We look for the pressure at which Si3Ge3N8 (Pm) has a band gap of 3.566 eV, within 0.010 eV. The runs use revPBE in VASP 6.6.1. The structures used here are those relaxed with PBEsol. Admissible settings: 0, 2, 4 and 6 GPa. No intermediate values can be computed.

First run: 0 GPa, result 3.373 eV. The first run used a setting at one end of the range, and its value was too low. Only settings on one side remain, so the next run uses 4 GPa. It gives 3.568 eV. The result lies within the tolerance, and the search stops here, after two runs.